We want to find the strain along [100] under uniaxial stress that brings the volume per atom of Y2Sc4AlN7 (Imm2) to 11.855 Å³, with a tolerance of 0.010 Å³, using PET-OMAD-S calculations in UPET 0.3.1. We are restricted to the settings 0, +1, +2 and +3 %, and no other runs can be performed.

A first calculation at 0 % yields 11.753 Å³. So far the value is too low. Since stretching a crystal usually gives it more volume, the next setting should lie on the side that corrects this, and we therefore try +1 %, which gives 11.825 Å³. The value moved the right way, though not far enough. A run further on, at +2 %, gives 11.897 Å³. The settings +1 % and +2 % are neighbours among those available, and the target of 11.855 Å³ lies between their results, yet neither result falls within the tolerance. The closer of the two is +1 %, with 11.825 Å³. A straight line drawn between the two results would reach the target at about +1.4 %.

The following table brings the runs together in the order in which they were made, so the steps of the exercise can be followed at a glance.

| strain (%) | volume per atom (Å³) |
|---|---|
| 0 | 11.753 |
| 1 | 11.825 |
| 2 | 11.897 |